**Searching among crystals that contain bromine for a wanted band gap**

Here we search 12 crystals that contain bromine for one with a band gap of 2.594 eV, with a tolerance of 0.100 eV. Each step is a PBE calculation in GPAW for a single candidate. Here is the mean nearest-neighbour distance for each candidate, as found in earlier calculations.

```
candidate	mean nearest-neighbour distance (Å)
KHfPBr2 (P-6m2)	2.749
Rb2SrPbBr6 (P2_1/c)	3.140
CsKBr2 (R-3m)	3.464
Cs3Bi2Br9 (P-3m1)	3.096
Mn2PBr (Cm)	2.399
In2BrCl (P4/mmm)	3.369
Cs3IBr2 (P-6m2)	3.750
CuAgIBr (R3m)	2.600
Rb2SrSnBr6 (P2_1/c)	3.111
CsRbSnBr2Cl4 (I-4m2)	2.809
SrCaPBr (P4/mmm)	3.021
K2WBr3Cl3 (Fmm2)	2.703
```

Earlier results for crystals that contain bromine show that those with a larger mean nearest-neighbour distance mostly have a larger band gap. We can use this to guide our choice. First up is CsRbSnBr2Cl4, for which we obtain 2.035 eV. We are below the target, so we go to SrCaPBr, whose mean nearest-neighbour distance of 3.021 Å is larger. This gives 0.000 eV. The result for SrCaPBr moved away from the target, against the rule of thumb. So the mean nearest-neighbour distance is not all that counts, and we go on with the search. Since the value falls short, we look for a larger mean nearest-neighbour distance. Cs3IBr2 has 3.750 Å, and its result is 3.716 eV. A linear estimate from the last two results suggests a mean nearest-neighbour distance of about 3.530 Å. Among the crystals still left, CsKBr2 is nearest, at 3.464 Å. Its result is 4.236 eV. With CsKBr2, the search moved away from the target despite the rule of thumb. The mean nearest-neighbour distance does not decide everything, and we continue. To bring the value down toward the target, we try Rb2SrSnBr6, with a smaller mean nearest-neighbour distance of 3.111 Å. The result is 1.734 eV. From a linear estimate through the last two points, the target lay near a mean nearest-neighbour distance of 3.232 Å. The nearest candidate left was Rb2SrPbBr6, with 3.140 Å. Its result was 2.614 eV. This is within the tolerance of the target, so this crystal is the one we were looking for.